The task in this entry is to find the pressure at which the mean nearest-neighbour distance of MgCu2 (cubic Laves) comes to 2.5500 Å, with a tolerance of 0.0040 Å. I use PBEsol in VASP. For this question I am restricted to runs at 0, 3, 6, 9 and 12 GPa.

At 0 GPa the result is 2.5957 Å.

So far the result is too high. It is known that pressure usually brings the atoms closer together. This points me to 3 GPa, and that run gives 2.5725 Å.

Drawing a straight line through the two latest results, I expect the target at roughly 5.9 GPa. The nearest setting I can use is 6 GPa. It gives 2.5520 Å.

With this value inside the tolerance, the search is complete after three runs.